## Locating a target density for MoB (Cmcm) by scanning the biaxial strain in the (100) plane

At which biaxial strain in the (100) plane does MoB (Cmcm) attain a density of 8.66 g/cm³, within 0.01 g/cm³? r2SCAN calculations in the unnamed code address this. Within this study, simulations are restricted to -0.5, 0, +0.5 and +1 %.

A first calculation at 0 % returns 8.61 g/cm³.

The value so far is too low. Since stretching a crystal usually lowers its density, the next run uses −0.5 % and gives 8.66 g/cm³.

This lies within the tolerance of the target, so the search ends after two runs.